### Looking through crystals of four elements for a given shear modulus

Out of 10 crystals of four elements, we look for one with a shear modulus of 24.4 GPa, within 5.0 GPa, and compute the shear modulus one candidate at a time with MACE-MPA-0 in MACE.

From earlier calculations we already have the volume per atom of each candidate, and we put them in a table.

```
candidate	structure	volume per atom (Å³)
Al2Ga2Sb3As	R3m	28.351
CoNiIr2Ru4	Pmmn	13.378
ScNb2VB4	Amm2	11.078
WMoSi2Ge2	Aem2	14.446
NbCoCuAg	Pmmm	14.684
InSnPS6	R3	21.265
B8Sb4As3P	I-4m2	15.746
Ga6Sb2AsP3	Pm	24.023
MnMoAsP	P3m1	14.207
Al3Ga2InN6	P31m	11.816
```

Earlier results for crystals of four elements show that those with a larger volume per atom mostly have a lower shear modulus. We use that to pick which candidate to try.

First up is CoNiIr2Ru4. It comes out at 178.9 GPa. Too high. We move to a larger volume per atom and take Al2Ga2Sb3As, whose volume per atom is 28.351 Å³. It gives 25.9 GPa. So this is the crystal we are looking for, and we stop after two runs.